Question: which of these 11 crystals that contain scandium reaches a band gap of 3.41 eV, within 0.20 eV? We answer it with r2SCAN+rVV10 in the unnamed plane-wave code, one candidate per run.

Earlier calculations provide one more number per candidate, the formation energy. See the table.

```
candidate          formation energy (eV/atom)
Sc2GeTe4 (R3m)                          -0.99
Sc6GaN7 (C2/m)                          -1.96
ScBO3 (R-3c)                            -3.33
ScRu2BiO6 (R3)                          -1.70
YSc4GaN6 (Cmmm)                         -1.80
ScGe2SbSe5 (P3m1)                       -0.68
ScAl2BiO6 (R3)                          -2.93
Sc3AlInN5 (R3m)                         -1.59
ScZn3C2 (P6/mmm)                         0.62
Sc2O3 (C2/m)                            -3.85
Sc2Cl3F3 (P-6m2)                        -2.78
```

Which candidate comes next? For crystals that contain scandium, earlier results help. A higher formation energy there mostly means a smaller band gap. We start with Sc6GaN7. Its band gap comes out as 0.64 eV. This is too low. So we pick a crystal with a lower formation energy: Sc2O3, with -3.85 eV/atom. It gives 4.35 eV. From the last two points, a straight line suggests a formation energy near -3.37 eV/atom. We take ScBO3, which has -3.33 eV/atom. The result is 4.84 eV. For ScBO3, the value went the wrong way. The rule of thumb does not hold here. The formation energy is not the only factor. The search goes on. Since the result is too high, Sc2Cl3F3 is chosen for its higher formation energy (-2.78 eV/atom). It gives 2.45 eV. We draw a straight line through the last two results. It points to a formation energy of about -3.00 eV/atom. The closest remaining crystal is ScAl2BiO6 (-2.93 eV/atom). Its result is 3.45 eV. This matches the target of 3.41 eV. The search ends here.